# Thickness of a film with (110) faces needed for a given band gap in InP (zinc blende)

The question here is at which thickness of a film with (110) faces the band gap of InP (zinc blende) reaches 2.42 eV, within 0.05 eV. It is answered with HSE06@PBE calculations in GPAW. Structural relaxation was done separately, with PBE, prior to the calculations reported here. For this question the available runs cover 4.2, 8.4, 12.6 and 16.9 Å only.

The opening run is made at 8.4 Å and comes out at 1.84 eV. Since the result is too low and one run cannot indicate the direction, 12.6 Å is tried next, with the result 1.62 eV.

Since the step led away from the target, the next setting, 4.2 Å, lies on the opposite side. It gives 2.45 eV. The result lies within the allowed deviation from the target, so the search ends after three runs.